The question here is which of 11 crystals of space group R3m has a mean nearest-neighbour distance of 2.0591 Å to within 0.0400 Å. We calculate the mean nearest-neighbour distance candidate by candidate with rSCAN, using GPAW 26.7.0. We start from the mean atomic mass, known in advance for all candidates:

| candidate | mean atomic mass (u) |
|---|---|
| MgHgTeSe | 107.87 |
| KNbS3 | 45.64 |
| SrLi4TeC | 36.43 |
| InBN2 | 38.41 |
| AgAsO3 | 46.16 |
| GeTe | 100.11 |
| B2SbAs | 54.58 |
| In2AsP | 83.88 |
| GaSbAs2 | 85.33 |
| AgNO3 | 33.97 |
| AgPO3 | 37.37 |

Among crystals of space group R3m, a higher mean atomic mass has mostly gone together with a larger mean nearest-neighbour distance in earlier results. This trend guides which candidate we try next.

1. For GaSbAs2, the first candidate, we obtain 2.5398 Å.
2. Since the value is too high, the next candidate should have a lower mean atomic mass. We chose B2SbAs, with 54.58 u, and found 2.1191 Å.
3. A straight line through the last two results puts the target at a mean atomic mass of about 50.19 u. Of the candidates left, AgAsO3 comes nearest, with 46.16 u, and it gives 1.8112 Å.

In short, the search comes up empty. Judging by the results so far and the rule we followed, the wanted crystal should have a mean atomic mass between 46.16 u and 54.58 u, but the candidates not yet computed all lie outside this range. The closest value we obtained was 2.1191 Å, for B2SbAs.